Here we're looking for the pressure that gives GeSiC2 (P3m1) a lattice parameter c of 20.636 Å, within 0.010 Å. The calculations are done with SevenNet-l3i5 in SevenNet. Keep in mind that the choices are 0, 2, 4 and 8 GPa. We can't do a run at any other setting.

First try: 0 GPa, which gives 20.779 Å. So far the result is too high. The physics helps here: pressure usually shortens the lattice parameters. Following that, we pick 2 GPa, which comes out at 20.705 Å. From a straight line through the last two runs, the target should be around 3.9 GPa. We run at 4 GPa, the nearest available setting, and get 20.635 Å. That lands inside the tolerance around the target of 20.636 Å, so we stop.